Using SevenNet with SevenNet-l3i5, bulk modulus is calculated candidate by candidate to find which of 10 crystals of four elements reaches 62.3 GPa within 5.0 GPa. As a starting point, the table below gives the volume per atom of each candidate from earlier calculations.

```
candidate,structure,volume per atom (Å³)
K4ZrHfF12,C2,15.118
GePbSeS,P4/mmm,25.455
In4AsP2N,R3m,24.237
Ba2HfPbO6,Fm-3m,15.615
La2HgSnO6,R-3,15.745
AlGaCu2O4,P-3m1,10.771
Hf2TiMoSi4,Pm,15.817
Mg2Cd2SeS3,Cm,25.626
Sc2GaInN4,Cmmm,11.493
Al3Ga2InSb6,Cm,31.066
```

Among crystals of four elements, a larger volume per atom has mostly gone with a lower bulk modulus in earlier results. The choice of candidates follows this trend.

The calculation for AlGaCu2O4 comes first and returns 164.0 GPa. A larger volume per atom is needed, and In4AsP2N (24.237 Å³) is calculated next, returning 60.7 GPa. This identifies the crystal sought, which concludes the search.